This section seeks the biaxial strain in the (111) plane for which NaI (rock salt) attains an in-plane stress of -0.19 GPa, allowing a deviation of 0.03 GPa. The in-plane stress is calculated with AM05 using VASP. Runs were possible at -1, -0.5, +0.5 and +1 % only, and the discussion below is confined to these settings.

Beginning at +1 %, the first run returns 0.24 GPa.

At +0.5 %, the calculation gives 0.12 GPa. This setting was selected because the preceding value was too high and because more stretching needs more tensile stress.

The straight line defined by the last two results crosses the target at roughly -0.79 %. The run at -1 %, the nearest setting, gives -0.26 GPa.

Drawing a straight line through the two most recent results, the target would be met at approximately -0.72 %. The calculation is therefore made at -0.5 %, the nearest available setting, and gives -0.13 GPa.

No available setting reproduces the target of -0.19 GPa within the tolerance. The target lies between the results for the neighbouring settings -1 % and -0.5 %, yet neither is sufficiently close. The nearer of the two is -0.5 %, with -0.13 GPa, and a linear interpolation between the two results reaches the target at approximately -0.73 %.